Identifying a crystal with a specified surface energy among films that contain cadmium

The aim is to find which of 14 films that contain cadmium has a surface energy of 0.76 J/m², within 0.04 J/m². The surface energy is calculated for one candidate at a time with PBE in the unnamed code.

The table below lists the mean nearest-neighbour distance of each candidate, taken from earlier calculations.

| candidate | crystal structure | film | mean nearest-neighbour distance (Å) |
|---|---|---|---|
| Be3CdTe2S2(11-20) | R3m | 3.9 Å | 2.1995 |
| MgCd3O4(010) | Cm | 7.1 Å | 2.0509 |
| MgCd2O3(11-20) | P3m1 | 8.7 Å | 2.0533 |
| ZnCd3Te2Se2(11-20) | P3m1 | 11.1 Å | 2.6391 |
| CdHg2Te2Se(11-20) | P3m1 | 9.2 Å | 2.7336 |
| ZnCd3O4(010) | C2/m | 6.6 Å | 2.1046 |
| ZnCdHgTe3(010) | Imm2 | 11.4 Å | 2.7442 |
| ZnCdO2(110) | P4/mmm | 9.2 Å | 2.1911 |
| Zn2Cd3S5(010) | Cm | 6.0 Å | 2.3892 |
| Cd2SiO4(010) | Pbam | 9.7 Å | 1.9251 |
| In4CdAs4S(11-20) | R3m | 6.5 Å | 2.6151 |
| Zn3CdO4(11-20) | P3m1 | 6.7 Å | 1.9524 |
| CdHgS2(11-20) | R3m | 6.3 Å | 2.5036 |
| CdSnTe3(11-20) | R3m | 4.4 Å | 2.8611 |

For films that contain cadmium, earlier results indicate that the surface energy is mostly lower when the mean nearest-neighbour distance is larger. This rule guided the next choice.

The first calculation is for ZnCdHgTe3(010) and gives 0.18 J/m². The result is too low, so a crystal with a smaller mean nearest-neighbour distance is chosen next: Be3CdTe2S2(11-20), with 2.1995 Å. It gives 0.19 J/m². The value is below the target, and Cd2SiO4(010), with a smaller mean nearest-neighbour distance of 1.9251 Å, is tried next. It gives 1.08 J/m². A straight line through the last two results puts the target at a mean nearest-neighbour distance of about 2.0238 Å. Of the candidates left, MgCd3O4(010) comes nearest, with 2.0509 Å, and it gives 0.78 J/m². Since the result agrees with 0.76 J/m², this crystal is the one that was looked for.